Find the uniaxial strain along z that brings the volume per atom of PbO (P4/nmm) to 20.19 Å³ within 0.02 Å³. Calculations use PBE+D3(BJ) in the unnamed code. Only -2.4, -1.2, -0.6 and 0 % may be used as settings for the runs.

We start at 0 % and obtain 20.32 Å³. So far the result is too high, and stretching a crystal usually gives it more volume. This points to −0.6 %, where we obtain 20.20 Å³. That lies within the tolerance, and the search is complete after two runs.